One at a time, 12 crystals that contain cadmium are examined with MS2 in GPAW to find a crystal whose minimum direct gap comes to 0.773 eV, within 0.060 eV.

Each candidate's formation energy is known from earlier work of this kind and is shown in the following table.

| candidate | formation energy (eV/atom) |
|---|---|
| MgCd2SeS2 (P3m1) | -0.9009 |
| BeCdSeS (R3m) | -0.7504 |
| Cd2PbSe3 (I-4m2) | -0.4403 |
| Cd2TeSe (P-4m2) | -0.4770 |
| Cd2TeSe (P3m1) | -0.4720 |
| ZnCdSeS (R3m) | -0.6592 |
| MgCdSe2 (P3m1) | -0.9703 |
| ZnCd2Se3 (I-4m2) | -0.5931 |
| Cd2HgSeS2 (P3m1) | -0.4837 |
| Cd4TeSeS2 (Cm) | -0.5451 |
| MgCdSeS (R3m) | -1.0260 |
| Cd2TeSe (R3m) | -0.4736 |

The choice of candidates is guided by a trend seen in earlier results for crystals that contain cadmium, in which a higher formation energy is mostly accompanied by a smaller minimum direct gap. The first calculation, for Cd2HgSeS2, yields 0.321 eV. The last result lies below the target, which points to a crystal with a lower formation energy. ZnCdSeS, at -0.6592 eV/atom, produces 1.483 eV. A linear estimate from the last two results gives a formation energy of about -0.5520 eV/atom. Cd4TeSeS2 is nearest among those left. Its formation energy is -0.5451 eV/atom, and it gives 0.782 eV. This crystal is therefore the one sought, and the search ends here.